**Finding the biaxial strain in the (001) plane that gives AlGaO3 (Cm) a set minimum direct gap**

mBJ calculations in VASP are used to find the biaxial strain in the (001) plane at which AlGaO3 (Cm) has a minimum direct gap of 5.391 eV, to within 0.010 eV. Before the calculations, each structure was relaxed using PBE. The available settings are -3, -2, -1 and 0 %, and no runs can be made at other values.

Initial setting 0 % gives 5.115 eV. The first run used a setting at one end of the available range, and its value came out too low. Only settings on one side remain, so the next run uses -1 %. It gives 5.238 eV. On a straight line through the last two runs, the target falls at about -2.2 %. The run at -2 %, closest to that, gives 5.330 eV. From a linear estimate, the target lies at about -2.7 %. Running the nearest setting, -3 %: 5.388 eV. This is within the tolerance, so the search ends.